The aim is to find the strain along [100] under uniaxial stress that brings the volume per atom of BaSrZr2O6 (P4/mmm) to 15.166 Å³, within 0.010 Å³. This is done by a sequence of calculations with MACE-MPA-0 in MACE. The settings open to calculation are restricted to -0.8, 0, +0.8 and +1.6 %.

At 0 %, the first run yields 15.095 Å³.

The value obtained so far is too low. Since stretching a crystal usually gives it more volume, the next run is made at +0.8 %, which gives 15.165 Å³.

This value lies within the tolerance of the target, so the search is concluded after two runs.